# Exercise: matching a formation energy within a set of crystals that contain strontium

Suppose a formation energy of -0.8843 eV/atom is required, within 0.0600 eV/atom. Which of 15 crystals that contain strontium provides it? We calculate candidates one at a time, using VASP 6.6.1 with r2SCAN.

The volume per atom of each candidate is known from earlier calculations and is listed in the table below.

```
candidate,volume per atom (Å³)
SrRuO3 (cubic perovskite),12.34
Ba3SrNb2Al2O12 (I4mm),12.66
Sr2HfPbO6 (Pmm2),14.52
SrVInO4 (I4mm),13.15
SrPd2AsP (I4mm),18.77
Sr3Hf2SnO9 (P4/mmm),13.70
SrBeO2 (Cmcm),11.22
Sr2LaHfO6 (Fm-3m),16.25
SrMgZrVO6 (F-43m),12.34
Sr2Ti2P2OF2 (I4/mmm),17.07
SrTiPb2O6 (P4mm),14.16
Ba2SrCaTi4O12 (I4mm),12.33
Sr2RuS2O2 (Imm2),18.30
Sr3WO6 (Fm-3m),15.46
KSrZrNbO6 (F-43m),13.55
```

Here we rely on earlier results for crystals that contain strontium, in which a larger volume per atom mostly goes together with a higher formation energy.

To start, we take Sr2HfPbO6, which gives -2.7778 eV/atom. To bring the value up, the next candidate has a larger volume per atom: SrPd2AsP (18.77 Å³). It returns -0.8683 eV/atom. That result matches the target of -0.8843 eV/atom, and the search stops after two runs.